Reaching a chosen volume per atom in Sn2SeS3 (Ima2) by adjusting biaxial strain in the (001) plane

For Sn2SeS3 (Ima2), we search for the biaxial strain in the (001) plane that yields a volume per atom of 26.1 Å³, allowing a deviation of 0.1 Å³. Each trial is a calculation with SevenNet-0 in SevenNet. The calculations, however, can only be carried out at -1, 0, +1 and +2 %, and at no other settings.

We begin at 0 %, where the calculation yields 25.4 Å³.

The result up to this point is too low. It is known that stretching a crystal usually gives it more volume, so the setting has to be shifted accordingly, and with +2 % the calculation gives 26.1 Å³. That is within the tolerance around the target of 26.1 Å³, which brings the search to an end.